The question here is which number of layers brings the band gap of GaS (P-6m2) to 2.1 eV within 0.1 eV. It is answered with PBE+D3(BJ) calculations in VASP 6.6.1. The choice is limited to 1, 2, 3 and 4 layers, because runs were possible only at these settings.

At 3 layers, the first calculation gives 1.9 eV.

Because the value is too low and one run gives no direction, a second calculation is done at 1 layer. The result is 2.6 eV.

The runs at 1 layer and 3 layers enclose the target, so we continue at 2 layers in between. This gives 2.1 eV.

This is within the tolerance, so the search ended after three runs.